Which of 9 crystals that contain aluminium has an elastic constant C44 of 57 GPa, within 3 GPa? The elastic constant C44 is calculated with PET-OMAD-S in UPET, one candidate at a time.

Each candidate's volume per atom is known from earlier work of this kind and is shown in the following table.

| candidate | volume per atom (Å³) |
|---|---|
| Al3InP4 (I-42m) | 21.55 |
| Ga3AlN4 (P3m1) | 11.16 |
| ScAl4GaN6 (P3m1) | 11.21 |
| Al2AsP (R-3m) | 16.95 |
| Al3CuTe2S3 (P-62m) | 27.16 |
| Al4AsPS3 (P-6m2) | 19.12 |
| LiAl2Ag2 (P4/nmm) | 18.50 |
| YAl2GaN4 (I4/mmm) | 10.48 |
| NbAlWC (P6_3mc) | 13.70 |

For crystals that contain aluminium, earlier work suggests a general tendency: where the volume per atom is larger, the elastic constant C44 is mostly lower. The search makes use of this.

The search starts with Al2AsP, which gives 62 GPa. Too high, then. Moving to a larger volume per atom leads to Al4AsPS3 (19.12 Å³), for which the calculation returns 3 GPa. Linear estimation gives a volume per atom of about 17.13 Å³ for the target. Among the candidates left, LiAl2Ag2 lies nearest at 18.50 Å³, and its result is 13 GPa. After three runs, the search closes without a match. Taken together with the rule that guided it, the results point to a crystal whose volume per atom lies between 16.95 Å³ and 18.50 Å³, yet none of the remaining candidates falls in that range. The nearest result was that of Al2AsP, at 62 GPa.